## Biaxial strain in its plane needed for a target effective hole mass in GeSnSe2 (single layer)

Search over biaxial strain in its plane for GeSnSe2 (single layer). Goal: effective hole mass = 0.175 mₑ within 0.006 mₑ. Runs: PBE, FLEUR. Before the runs, all structures had been relaxed with PBEsol. Runs are available only at 0, +1, +2 and +4 %.

The first calculation, at 0 %, gives 0.138 mₑ. Result of the first run is below the target. That run already sat at the limit of the range, so the search can only move one way. +2 % gives 0.195 mₑ. From a linear fit to the last two runs, target near +1.3 %. Closest setting +1 % gives 0.163 mₑ. Between +1 % and +2 %, which are neighbours among the available settings, the result passes 0.175 mₑ, but neither run is within tolerance. Best available: +1 %, 0.163 mₑ. Estimated crossing by linear interpolation: about +1.4 %.